I wanted to find the pressure at which Al2GaInO6 (R3) has a minimum direct gap of 3.51 eV, give or take 0.01 eV, and used PBE in GPAW to get there. For the structures I used PBEsol relaxations done in advance, with a different method from the one used here. Runs are only possible at 0, 2, 4 and 6 GPa, so I'll stick to those.

First I tried 0 GPa. That gives 3.43 eV. A run at one limit of the range gave a value that is too low. The search can only move inward from there. Next comes 4 GPa, with a result of 3.59 eV.

Fitting a straight line to the last two points puts the target near 2.0 GPa, so I ran the closest available setting, 2 GPa, and got 3.51 eV. Since this is within the tolerance, I ended the search here.